## Screening crystals of space group P2_1/c to match a target minimum direct gap

Which of 8 crystals of space group P2_1/c had a minimum direct gap of 2.977 eV, within 0.090 eV? To find out, we calculated the minimum direct gap of one candidate at a time, using PBE+D3(BJ) in GPAW.

For each candidate, the volume per atom was available from earlier calculations, and we gathered these values into the table below.

```
candidate  volume per atom (Å³)
CuTe2Br                  27.491
As2S3                    21.800
BiTeI                    38.182
ZrS2                     19.640
SiS2                     22.245
CuTe2I                   29.477
SbOF                     15.492
InH3O3                    9.570
```

We used a trend seen in earlier results for crystals of space group P2_1/c: those with a larger volume per atom mostly had a smaller minimum direct gap. This guided which candidate we picked.

We began with CuTe2Br and obtained a minimum direct gap of 0.697 eV.

The last value was too low, so we looked for a smaller volume per atom. With 15.492 Å³, SbOF fit, and it gave 2.984 eV.

The value lay within the tolerance, so this crystal was the one, and the search was complete after two runs.